## Which of the crystals that contain indium has the wanted Debye temperature?

I searched 12 crystals that contain indium for one with a Debye temperature of 567.5 K, allowing 20.0 K either way. The Debye temperature of each candidate came from a separate LDA calculation in VASP 6.6.1. Previous calculations provide the mean nearest-neighbour distance of all candidates, as follows:

```
candidate           mean nearest-neighbour distance (Å)
Ga2InN3 (P3m1)                                     1.97
GaInAg2Te4 (I-4)                                   2.66
Al2In2SbAs3 (Amm2)                                 2.53
YInAg2S4 (I-4)                                     2.47
InAs (zinc blende)                                 2.61
InN (wurtzite)                                     2.14
AlIn3O6 (R3)                                       1.98
AlGaIn2O6 (R3)                                     1.96
Sc3InN4 (Pm-3m)                                    2.24
LuInN2 (P3m1)                                      2.15
NaInO2 (R-3m)                                      2.24
AgInTe2 (I-42d)                                    2.73
```

Earlier results for crystals that contain indium show that those with a larger mean nearest-neighbour distance mostly have a lower Debye temperature. That gives a sensible way to choose which candidate to try.

Starting with AlIn3O6, the calculated Debye temperature is 512.2 K.

The value is too low. Going to a smaller mean nearest-neighbour distance leads to AlGaIn2O6 at 1.96 Å, which gives 554.4 K.

This is close enough to the target of 567.5 K, so the search ends here, after two runs.